Which of 13 crystals that contain phosphorus has an effective hole mass of 1.94 mₑ, within 0.07 mₑ? Calculations with r2SCAN in VASP answer this, one candidate at a time. The table below gives the minimum direct gap of every candidate, taken from earlier calculations.

| candidate | minimum direct gap (eV) |
|---|---|
| Al2In3P5 (R3m) | 1.7 |
| Al5GaP6 (P3m1) | 2.6 |
| Al4Sb3P (P-43m) | 1.3 |
| ZnAlPS (R3m) | 2.6 |
| Al2InAsP2 (Cm) | 2.0 |
| Ga5As2P3 (R3m) | 1.5 |
| AlGa4P5 (R3m) | 2.2 |
| Al2GaInP4 (R3m) | 1.7 |
| MgSiP2 (I-42d) | 1.6 |
| ScPO4 (Cmmm) | 1.8 |
| Mg3P2 (Ia-3) | 2.0 |
| AlIn3AsP3 (Cm) | 1.4 |
| Li6AsPO8 (P23) | 5.4 |

In earlier results for crystals that contain phosphorus, the minimum direct gap and the effective hole mass have mostly risen together, so that a larger minimum direct gap points to a larger effective hole mass. This serves as a guide for the search. The first candidate is ZnAlPS, whose effective hole mass comes out as 0.39 mₑ. To raise the result, a crystal with a larger minimum direct gap is chosen, namely Li6AsPO8 at 5.4 eV, and it yields 1.95 mₑ. This meets the target 1.94 mₑ within the tolerance, and the search among the crystals concludes after two runs.